For Cu3Pd (Cu3Au type), runs with MEAM in LAMMPS search for the biaxial strain in the (001) plane that brings the maximum zone-centre phonon frequency without LO shift to 211.7 cm⁻¹, within 0.2 cm⁻¹. At settings other than -2, -1, 0, +1 and +2 %, no runs can be done.

At +2 %, the first run gives 210.7 cm⁻¹. Too low: that was the outcome of the first run, made at the end of the available range. With the search now confined to one side, +1 % is tried next and gives 211.2 cm⁻¹. From the last two results, a straight line suggests roughly 0.0 %. The nearest choice is 0 %, which gives 211.7 cm⁻¹. This falls within the tolerance, so the search for 211.7 cm⁻¹ ends with three runs.